**Elastic constant C13 across crystals that contain thallium: a search for a target value**

Among 13 crystals that contain thallium, we look for an elastic constant C13 of 13.1 GPa within 3.0 GPa, computing each candidate with SevenNet-l3i5 in SevenNet.

Before the search starts, we list the volume per atom of each candidate from earlier calculations.

| candidate | volume per atom (Å³) |
|---|---|
| In2TlP3 (P3m1) | 26.9 |
| InTlP2 (R3m) | 27.2 |
| AlTlSeS (R3m) | 22.8 |
| GaTlSb2 (P-4m2) | 34.4 |
| AlTlSb2 (P-4m2) | 34.3 |
| YGaTl (P-62m) | 24.1 |
| LiTlIr2 (P6_3/mmc) | 17.1 |
| Tl2CO (P3m1) | 18.9 |
| AlTlCdTe4 (I-4) | 35.7 |
| Cs4NbTlBr12 (R-3m) | 41.2 |
| Tl3As5O9 (P31m) | 22.6 |
| Nb4TlO5F (P4/mmm) | 14.0 |
| LiTlFe2 (P6_3/mmc) | 15.1 |

Among crystals that contain thallium, a larger volume per atom has mostly gone together with a lower elastic constant C13 in earlier results, and the search makes use of this.

1. Candidate one is LiTlFe2, which yields 69.0 GPa.
2. Since the result is too high, we go to a larger volume per atom: AlTlSb2, at 34.3 Å³, gives 30.2 GPa.
3. This is too high, so we take a crystal with a larger volume per atom next: Cs4NbTlBr12, whose volume per atom is 41.2 Å³. It gives 4.9 GPa.
4. To raise the result, we pick AlTlCdTe4, whose volume per atom is smaller at 35.7 Å³. The calculation gives 17.4 GPa.

We end the search after four runs with no crystal found. Applied to the values obtained, the rule that guides the search requires a volume per atom between 35.7 Å³ and 41.2 Å³. All untried candidates lie outside this window. The closest value is AlTlCdTe4's, 17.4 GPa.